# How the biaxial strain in the (0001) plane can be chosen to give Ga2In2Se3S (P3m1) a set volume per atom

Our aim is to find the biaxial strain in the (0001) plane at which Ga2In2Se3S (P3m1) has a volume per atom of 26.7 Å³, within 0.1 Å³. To this end we carry out a series of PBE+D3(BJ) calculations in the unnamed plane-wave code. Here the choice is limited: a run can be performed at 0, +1.5, +3 and +4.5 %, and at no other setting.

Starting at 0 %, we obtain 26.2 Å³. So far the result is too low. Physics tells us that stretching a crystal usually gives it more volume, and following that hint we move to +3 %, where the value comes out at 27.2 Å³.

A straight line through the last two runs reaches the target at about +1.5 %. The nearest available setting is +1.5 %, which gives 26.7 Å³. That falls within the tolerance, so no further runs are needed, and the search is complete after three runs.